Target: a band gap of 2.50 eV (within 0.01 eV) for LaTiAlPbO6 (F-43m). The strain along [001] under uniaxial stress is varied and each setting is calculated with PBEsol in GPAW 26.7.0. Calculations are available only at 0, +1, +2 and +3 %.

First run: 0 %, giving 2.55 eV. A value above the target at the end of the range leaves only one direction open. The run with +2 % comes next and gives 2.45 eV. A straight line through the last two runs reaches the target at about +1.0 %. The nearest available setting, +1 %, gives 2.50 eV. The result lies within the tolerance, and the search stops here.

The table below gives every run in the order it was made.

```
strain (%)  band gap (eV)
0                    2.55
2                    2.45
1                    2.50
```